The task is to find, among 10 crystals that contain germanium, a crystal with a bulk modulus of 83.3 GPa, within 2.0 GPa. We calculate the bulk modulus for one candidate after another, with PET-MAD-S 1.6 in UPET 0.3.1.

The table below summarizes the volume per atom of each candidate, taken from earlier calculations.

```
candidate	structure	volume per atom (Å³)
Si3Ge	P-4m2	20.752
Ge7SnPb4	Cm	29.984
K4GeCS6	P-62m	28.100
LaPt2SiGe	Pmm2	18.872
GeSn2C	P3m1	21.799
Y5Si3Ge	P6_3/mcm	23.746
Si3Ge2Sn	P3m1	23.188
Si4GeC	Cm	16.696
Si3GeSn2	Imm2	25.154
Cu3AgGe4P4S4	R3m	19.548
```

The choice is guided by what earlier results show for crystals that contain germanium. Within this group, a larger volume per atom mostly comes with a lower bulk modulus. For K4GeCS6, the first crystal we calculate, the bulk modulus is 22.1 GPa. The result is below the target. We therefore choose a candidate with a smaller volume per atom, namely LaPt2SiGe at 18.872 Å³, and obtain 121.4 GPa. The last two results give a linear estimate. The target should lie at a volume per atom of about 22.413 Å³. Among those left, GeSn2C is closest at 21.799 Å³. It yields 71.8 GPa. A linear estimate gives a volume per atom of about 21.120 Å³. Among the remaining candidates, Si3Ge comes closest at 20.752 Å³. It gives 83.1 GPa. That matches the target of 83.3 GPa, so this is the crystal we wanted, and the search is complete after four runs.